The task: find among 12 crystals of space group Cm one whose density is 3.5 g/cm³, within 0.2 g/cm³. I worked through the candidates one at a time with PBEsol in VASP.

I started from the known mean atomic mass of each candidate:

| candidate | mean atomic mass (u) |
|---|---|
| Si2GeC3 | 27 |
| Si7Ge4Sn | 50 |
| Zn2CdTe2O | 86 |
| Ta2Nb4C3 | 86 |
| Ca2As5P | 61 |
| Al5SbAs3P | 51 |
| Si5GePbC5 | 40 |
| Ta2Nb2AsP3 | 89 |
| GaAuHg2Se3S | 117 |
| Zn3HgTe3Se | 107 |
| Ga3InAs4 | 78 |
| In4N3Cl3 | 61 |

In earlier results for crystals of space group Cm, a higher mean atomic mass is mostly paired with a higher density. I used that pattern to decide which candidate to try.

The first candidate is In4N3Cl3, and its density comes out as 4.9 g/cm³. Since the value is too high, I chose Si7Ge4Sn, with a mean atomic mass of 50 u, which is lower. The result is 3.8 g/cm³. The result is above the target, so I picked Si5GePbC5, whose mean atomic mass is lower at 40 u. It gives 5.1 g/cm³. The result for Si5GePbC5 moved away from the target, against the rule of thumb, so the mean atomic mass is not all that counts. I carried on with the search. Since the value is too high, I chose Si2GeC3, with a mean atomic mass of 27 u, which is lower. The result is 3.6 g/cm³. This is the crystal I was looking for, and the search ends after four runs.